The task is to find, among 10 crystals of space group Immm, one with a band gap of 3.489 eV within 0.100 eV. Each candidate is calculated in turn with optB88-vdW in CP2K. The crystal structures were relaxed beforehand with another method, r2SCAN. Known in advance is the mean atomic mass of every candidate:

```
candidate  mean atomic mass (u)
Zr4HfO10                  46.89
Zr2HfN3                   67.16
KNi2Sb2P2                 65.99
Hf3Ti2C5                  69.13
ZrHf4N5                   87.52
AgW3                     164.85
NaC                       17.50
Li9Bi2Sb                  50.18
AlGa2N3                   34.74
LiC                        9.48
```

Among crystals of space group Immm, a higher mean atomic mass has mostly gone with a smaller band gap in earlier results, so the search uses this as a guide.

Starting with Li9Bi2Sb, the result is 0.598 eV. Since the value is too low, the search moves to a lower mean atomic mass. The choice is LiC (9.48 u), which gives 3.540 eV. Since this result meets the target within the tolerance, this crystal is the answer.